# Screening of crystals that contain germanium for minimum direct gap

The search seeks, among 9 crystals that contain germanium, one with a minimum direct gap of 3.6 eV to within 0.1 eV, calculating each candidate in turn with PBE in ABINIT. Structures had previously been relaxed with r2SCAN.

The table lists the known mean atomic mass of every candidate.

| candidate | mean atomic mass (u) |
|---|---|
| SiGe (wurtzite) | 50.36 |
| GeO2 (P3_221) | 34.88 |
| CsGeI3 (cubic perovskite) | 117.25 |
| Si3Ge5 (Cm) | 55.93 |
| Si2GeO6 (C2/c) | 24.98 |
| Si3Ge (Pmma) | 39.22 |
| GeO2 (rutile) | 34.88 |
| Mg2SiGeN4 (Pc) | 25.67 |
| GeO2 (I-42d) | 34.88 |

Among crystals that contain germanium, a higher mean atomic mass has mostly gone with a smaller minimum direct gap in earlier results. The choice of candidates follows this rule. The first candidate, Si3Ge, gives a minimum direct gap of 0.6 eV. Since the value is too low, Si2GeO6 follows, with its lower mean atomic mass of 24.98 u. The result is 3.9 eV. The last two results, joined by a straight line, point to a mean atomic mass near 26.27 u. Among those left, Mg2SiGeN4 at 25.67 u is closest, and it gives 3.8 eV. Too high, so the search turns to a higher mean atomic mass, choosing GeO2 (P3_221) (34.88 u), which gives 3.6 eV. It is thus the crystal sought, found after four runs.